## A target elastic constant C12 among crystals of three elements

An elastic constant C12 of 35.4 GPa, within 5.0 GPa, is the target for a search among 8 crystals of three elements. Each candidate is calculated in turn with SevenNet-0 in SevenNet. The volume per atom of each candidate is known from earlier calculations and is listed below.

```
candidate                  volume per atom (Å³)
Ga5InSb6 (R3)                            31.088
Cd3PbS4 (R3m)                            28.162
NiAg2Pt (P3m1)                           15.565
ScGaN2 (R-3m)                            10.648
ZrHf2N2 (R3m)                            14.213
Ga4Sb3P (P-43m)                          27.420
SrZrO3 (cubic perovskite)                14.793
BaTiO3 (cubic perovskite)                13.143
```

Among crystals of three elements, a larger volume per atom has mostly gone with a lower elastic constant C12 in earlier results. The choice of candidate is guided by this. A value of 159.1 GPa is calculated for the first candidate, NiAg2Pt. As the last value lies above the target, Ga5InSb6, with a larger volume per atom of 31.088 Å³, follows. It yields 30.7 GPa. The result for Ga5InSb6, 30.7 GPa, meets the target.